# Lattice parameter a of LiC6 (P6/mmm) as a function of share of C replaced by B

At which share of C replaced by B does the lattice parameter a of LiC6 (P6/mmm) reach 4.3571 Å, within 0.0020 Å? We answer this with r2SCAN calculations in VASP 6.6.1. Runs are only possible at the settings 0, 2.78, 5.56 and 8.33 %.

At 0 %, the calculation gives 4.3098 Å. 5.56 % is tried next and gives 4.3416 Å. It was the only direction left, because the first run used an extreme setting and its value was too low. A straight line through the two latest runs hits the target near 8.3 %, so the next run is at 8.33 %. It gives 4.3570 Å. This meets the target of 4.3571 Å within tolerance, and the search ends after three runs in total.